A search among crystals of space group Cmc2_1 for a given band gap

This page tracks a search through 11 crystals of space group Cmc2_1 for a band gap of 1.5 eV within 0.1 eV, with each candidate calculated separately in VASP 6.6.1 at the HSE06 level. The table below collects the formation energy for every candidate, taken from earlier calculations.

| candidate | formation energy (eV/atom) |
|---|---|
| Ga4SbAs3 | -0.385 |
| Sr2ZnAsP | -1.068 |
| Ag2SiTe3 | -0.167 |
| Ag2SnTe2Se | -0.249 |
| Sr2MgSb2 | -1.062 |
| Ba2MgAs2 | -1.220 |
| BaSrSnO4 | -2.451 |
| Zn2GaNO2 | -1.225 |
| BaCaSnO4 | -2.417 |
| BaSnPbO4 | -1.861 |
| Si3GeC2 | 0.066 |

The choice is guided by a pattern seen in earlier results for crystals of space group Cmc2_1: a higher formation energy mostly comes with a smaller band gap.

Starting with Ga4SbAs3, the band gap is 0.9 eV. Because the result is too low, we choose Sr2ZnAsP next, whose formation energy of -1.068 eV/atom is lower. Its value is 1.2 eV. The linear estimate from the last two results is a formation energy of about -1.751 eV/atom, so we take BaSnPbO4, whose formation energy of -1.861 eV/atom is nearest among those left. It gives 4.1 eV. A linear estimate based on the last two results points to a formation energy of about -1.150 eV/atom. Among the candidates still open, Ba2MgAs2 (-1.220 eV/atom) is nearest, giving 1.5 eV. This is the crystal we were looking for, so the search ends here, after four runs.